The search ran over 11 films that contain phosphorus, looking for a work function of 2.9 eV within 0.1 eV. Candidates were calculated one after another with PBEsol in VASP 6.6.1. From earlier calculations we already had the mean nearest-neighbour distance of each candidate, listed below.

```
candidate,crystal structure,film,mean nearest-neighbour distance (Å)
Ni2P(10-10),P-62m,10.1 Å,2.20
Ca3Ag3AsP2(10-10),P-62m,6.0 Å,2.65
LiCrPBr(11-20),P3m1,3.5 Å,2.39
TaP(11-20),WC type,8.2 Å,2.48
RuP2(100),Pnnm,7.7 Å,2.24
Mn2CoNiP2(100),Pmn2_1,3.4 Å,2.26
Al2PN(10-10),R-3m,4.5 Å,2.06
HfMoP(10-10),P-62m,5.9 Å,2.53
NiSi2P3(100),Imm2,5.2 Å,2.21
GaB2P3(10-10),–,"8 Å, Ga at the surface",2.02
TiMoP2(010),Imm2,8.2 Å,2.40
```

For films that contain phosphorus, earlier results suggested that when the mean nearest-neighbour distance was larger, the work function was mostly smaller. That steered the choice. The first candidate was Ni2P(10-10), and its work function came out as 5.0 eV. It was too high, so we went for a crystal with a larger mean nearest-neighbour distance. That was Ca3Ag3AsP2(10-10), at 2.65 Å, and it came out at 2.8 eV. This was the crystal we wanted, so we stopped there.